We look for a crystal with a minimum direct gap of 5.89 eV, within 0.20 eV, among 11 crystals of space group Pnma. Candidates are calculated one at a time with HSE06, using the unnamed plane-wave code. All calculations used structures that had been relaxed beforehand with PBEsol.

The table below lists the mean atomic mass of each candidate, which is already known.

```
candidate  mean atomic mass (u)
TiO2                         27
ScBiO3                       60
KTlTe                       124
In2O3                        56
TlAgTe                      147
LaBO3                        40
LaScO3                       46
GaInO3                       47
RbTlTe                      139
MgSiO3                       20
ScAlO3                       24
```

Earlier results for crystals of space group Pnma show that those with a higher mean atomic mass mostly have a smaller minimum direct gap. This guides the choice of candidates.

A first calculation for ScBiO3 gives a minimum direct gap of 3.96 eV.

Since the value is too low, the next choice is MgSiO3, with a lower mean atomic mass of 20 u. The result is 7.90 eV.

A linear estimate from the last two results places the target near a mean atomic mass of 40 u. The closest remaining candidate is LaBO3 (40 u), which gives 6.82 eV.

A straight line through the last two results puts the target at a mean atomic mass of about 57 u. Of the candidates left, In2O3 comes nearest, at 56 u, and it gives 1.73 eV.

From the last two results, a straight line reaches the target at a mean atomic mass of roughly 43 u. The remaining candidate closest to this is LaScO3, at 46 u, and it gives 5.89 eV.

The result lies within the tolerance, which makes this the crystal the search set out to find.